The question taken up next concerns BaSiN2 (Cmce): which share of Ba replaced by Sr gives it a volume per atom of 14.9 Å³, to within 0.1 Å³? It is settled by calculations with PET-MAD-S 1.6 in UPET 0.3.1. Calculations are available at 0, 25, 50, 75 and 100 % and at no other settings.

The search opens with a run at 50 %, which gives 14.5 Å³. With only one value, and that one below the target, the direction of the next step is not yet known. A run at 0 % is therefore added, giving 15.2 Å³. A linear estimate from the last two results puts the target near 21 %. The closest setting that can be used is 25 %, where the result is 14.9 Å³. Here the result agrees with the target of 14.9 Å³ to within the tolerance, and the search closes after three runs.